This section asks one question. What pressure gives Mo4TeSeS6 (Pm) a lattice parameter c of 11.722 Å, within 0.030 Å? Runs with PBE+D3(BJ) in VASP settle it. Only the settings 0, 2, 4 and 8 GPa are available for runs.

At 0 GPa, the first run yields 12.399 Å.

The current result is too high. Because pressure usually shortens the lattice parameters, the search turned to 2 GPa, which gave 12.133 Å.

By a linear estimate from the last two runs, the target lies near 5.1 GPa. The closest setting is 4 GPa. Its result is 11.951 Å.

A linear estimate from the last two runs points to about 6.5 GPa. We run the closest setting, 8 GPa, and get 11.704 Å.

This meets the target of 11.722 Å within the tolerance. The search ends after four runs.